# Selecting a crystal by minimum direct gap from crystals that contain sulfur

Which of 8 crystals that contain sulfur comes to a minimum direct gap of 0.955 eV, within 0.020 eV? Calculations with revPBE in GPAW, made one candidate at a time, answer this. I took the structures from an earlier relaxation with rev-vdW-DF2. The search draws on the known mean atomic mass of each candidate, given in this table.

<table>
<tr><th>candidate</th><th>structure</th><th>mean atomic mass (u)</th></tr>
<tr><td>Ge8Se7S</td><td>Pm</td><td>72.87</td></tr>
<tr><td>GeS</td><td>Pnma</td><td>52.34</td></tr>
<tr><td>Pb8Se7S</td><td>Pmmm</td><td>140.15</td></tr>
<tr><td>HfPtS4</td><td>P2/m</td><td>83.64</td></tr>
<tr><td>Ge2SeS</td><td>P2_1/m</td><td>64.07</td></tr>
<tr><td>Sn8Se7S</td><td>Pm</td><td>95.91</td></tr>
<tr><td>ScGe2SbS5</td><td>P3m1</td><td>52.48</td></tr>
<tr><td>Sc2Ge2S5</td><td>P-3m1</td><td>43.94</td></tr>
</table>

In earlier results for crystals that contain sulfur, those with a higher mean atomic mass mostly had a smaller minimum direct gap. I relied on this when choosing the next candidate.

I began with Ge8Se7S, which gave 0.737 eV. With the result too low, a lower mean atomic mass was called for, and Sc2Ge2S5 (43.94 u) came next, giving 0.954 eV. This crystal is the one that was sought, and the search ended after two runs.